Progress on finding the strain along [1-100] under uniaxial stress that gives C (R-3m) the wanted mean nearest-neighbour distance

At what strain along [1-100] under uniaxial stress does the mean nearest-neighbour distance of C (R-3m) come to 1.4248 Å, within 0.0004 Å? To answer this, we ran calculations with rev-vdW-DF2 in VASP 6.6.1 at a sequence of settings. Our runs are restricted to -0.5, 0, +0.5 and +1 %, which means any answer must come from among these points.

A first run at −0.5 % yielded 1.4177 Å.

The value obtained so far was too low, and since stretching a crystal usually moves its atoms apart, the search moved to +0.5 %, which gave 1.4249 Å.

That is close enough to the target of 1.4248 Å, and no further runs were needed.